One candidate at a time, the formation energy of 12 crystals of space group I-42m is calculated with PBEsol in SIESTA until one comes to -1.547 eV/atom within 0.100 eV/atom.

Below is the volume per atom of each candidate, taken from earlier calculations.

| candidate | volume per atom (Å³) |
|---|---|
| YAl2BiO6 | 10.4 |
| Rb3NbO8 | 16.4 |
| In2CdGeAs4 | 27.1 |
| KLaHf2O6 | 13.5 |
| Cs3NbO8 | 18.3 |
| KLaSn2O6 | 13.5 |
| KScHf2O6 | 12.5 |
| Zr2HfGeO8 | 10.8 |
| In2CdGeP4 | 24.2 |
| InCd2CuS4 | 22.9 |
| GaCu2BS4 | 16.1 |
| Al4SeCN2 | 13.3 |

Earlier results suggest that, within crystals of space group I-42m, the formation energy is mostly higher where the volume per atom is larger. This informs the next choice. The first candidate is In2CdGeP4, with a formation energy of -0.131 eV/atom. Too high, so the search moves to a smaller volume per atom and takes Cs3NbO8, with 18.3 Å³. The result is -1.632 eV/atom. The search ends with this crystal, which meets the target after two runs.